# Selecting among crystals of space group P4_12_12 by band gap

The aim is to find, among 10 crystals of space group P4_12_12, one whose band gap equals 7.5 eV within 0.2 eV. Candidates are calculated one at a time with r2SCAN, using VASP.

The volume per atom of each candidate is known from earlier calculations and is listed below.

| candidate | volume per atom (Å³) |
|---|---|
| LiAlO2 | 10.38 |
| TiO2 | 24.34 |
| CO2 | 7.54 |
| SiO2 | 14.39 |
| GeS2 | 23.88 |
| GeO2 | 14.69 |
| GeTe2 | 35.09 |
| GeSe2 | 27.90 |
| CdP4 | 20.62 |
| LiScO2 | 12.89 |

The choice of candidates follows a trend from earlier results for crystals of space group P4_12_12: a larger volume per atom mostly comes with a smaller band gap.

We start with GeSe2, which gives 1.4 eV. Being below the target, the result calls for a smaller volume per atom. The next candidate, CO2 at 7.54 Å³, gives 7.4 eV. This crystal meets the target, and no further candidates are examined.